Calculations with PET-OMAD-S in UPET are used to find the share of Zn replaced by Be at which the entropy at 298 K of ZnTe (zinc blende) matches 41.3 J/(K·mol of atoms), with a tolerance of 0.7 J/(K·mol of atoms). Runs were possible at 0, 25, 50, 75 and 100 % only, and the discussion below is confined to these settings.

A first run is made at 50 %, yielding 33.3 J/(K·mol of atoms). This value is below the target, and a single run does not reveal in which direction the setting should change. A second calculation is therefore made at 75 %, giving 29.7 J/(K·mol of atoms). The value moved away from the target, so the next calculation is made on the opposite side, at 25 %. It gives 37.0 J/(K·mol of atoms). Proceeding in the same direction, as the last step was insufficient, the next run at 0 % yields 40.8 J/(K·mol of atoms). This is sufficiently close to the target value of 41.3 J/(K·mol of atoms), and the search ends here.